Using PBE in VASP, we look for the biaxial strain in the (001) plane at which the band gap of Li6ZnO4 (P4_2/nmc) comes to 3.467 eV, with a tolerance of 0.007 eV. For this question, the available settings are 0, +0.5, +1 and +1.5 %, and we cannot compute any values in between.

We start at 0 % and obtain 3.604 eV.

I start at one end of the range, and the result is too high. This leaves settings on one side only. With +1 %, the value becomes 3.508 eV.

Drawing a straight line through the last two results, we place the target at about +1.43 %. At +1.5 %, the nearest setting we can use, the result is 3.462 eV.

This meets the target of 3.467 eV within the tolerance, and the search finishes after three runs.

Here are all the runs described above, listed from first to last:

```json
[
  {"strain (%)": 0, "band gap (eV)": 3.604},
  {"strain (%)": 1, "band gap (eV)": 3.508},
  {"strain (%)": 1.5, "band gap (eV)": 3.462}
]
```